Here the density of NiRu3 (Pmmm) should come out at 11.846 g/cm³, within 0.010 g/cm³. The unknown is the pressure. We search for it with PBEsol runs in VASP. We can only run the calculations at 0, 2.5, 5 and 7.5 GPa.

A first calculation at 7.5 GPa gives 12.117 g/cm³. So far the value is too high. Since pressure raises the density, the search moves to 2.5 GPa. The result is 11.939 g/cm³. A linear estimate from the last two points puts the target near -0.1 GPa. We run at 0 GPa, the closest setting on offer, and get 11.847 g/cm³. The result falls within the tolerance. No further runs are needed.